# Which of the crystals of space group Cm has the wanted band gap

Which of 10 crystals of space group Cm has a band gap of 4.6 eV, within 0.2 eV? We calculated the band gap one candidate at a time with PBE in Quantum ESPRESSO 7.5.

Earlier calculations provide the mean nearest-neighbour distance for the candidates, as summarised in the table.

| candidate | mean nearest-neighbour distance (Å) |
|---|---|
| Zr3Hf3CN5 | 2.28 |
| Al4In2As5P | 2.47 |
| NbW2Mo2 | 2.74 |
| MgZn5O6 | 1.99 |
| Ga3In2P5 | 2.42 |
| Al5Ga2As6P | 2.46 |
| Ti3Mo3C5 | 2.07 |
| NaLi2C3N3O3 | 1.46 |
| AlB3N4 | 1.60 |
| Y2ScNbO7 | 1.98 |

Since crystals of space group Cm with a larger mean nearest-neighbour distance have mostly shown a smaller band gap in earlier results, the candidates are chosen with this in mind.

1. The search began with Ti3Mo3C5, with a result of 0.0 eV.
2. Since the result is too low, we chose NaLi2C3N3O3, whose mean nearest-neighbour distance is smaller at 1.46 Å, and obtained 4.7 eV.

This is within the tolerance, so the crystal sought has been found after two runs.